Search over biaxial strain in the (001) plane for SiGeN2O (Cm). Target volume per atom: 12.829 Å³ within 0.020 Å³. Each run is a PBEsol calculation in Quantum ESPRESSO 7.5. Calculations can be done for -1.5, -1, -0.5 and 0 % and for no other settings.

The first run is at -1 %. It gives 12.598 Å³. Current value: too low. Since stretching a crystal usually gives it more volume, the search moves toward -0.5 %. The run at -0.5 % gives 12.711 Å³. Drawing a straight line through the two latest runs points to about +0.02 %. So the next run is at 0 %, which gives 12.824 Å³. This lies within the tolerance. The search ends.